This search looks for a crystal with a density of 3.4 g/cm³, within 0.1 g/cm³, among 11 crystals of space group P-43m. The density is calculated with r2SCAN in VASP 6.6.1, one candidate at a time. The following table lists the mean atomic mass of the candidates, which is already known.

| candidate | mean atomic mass (u) |
|---|---|
| Ga3InP4 | 56 |
| Al4AsN3 | 28 |
| Ga4P3N | 48 |
| Ga4As3P | 67 |
| Ga4AsP3 | 56 |
| Ga3BAs4 | 65 |
| InB3As4 | 56 |
| Ga4Sb3As | 90 |
| Si3N4 | 20 |
| Ga3InAs4 | 78 |
| In4BiSb3 | 129 |

The choice of candidates is guided by earlier results for crystals of space group P-43m. In these, the density is mostly higher when the mean atomic mass is higher.

The first calculation is for Ga4AsP3. The density is 4.4 g/cm³.

This result is too high. The next candidate therefore has a lower mean atomic mass. It is Si3N4, with a mean atomic mass of 20 u. Its result is 3.4 g/cm³.

This crystal is the one that was looked for. The search ends here.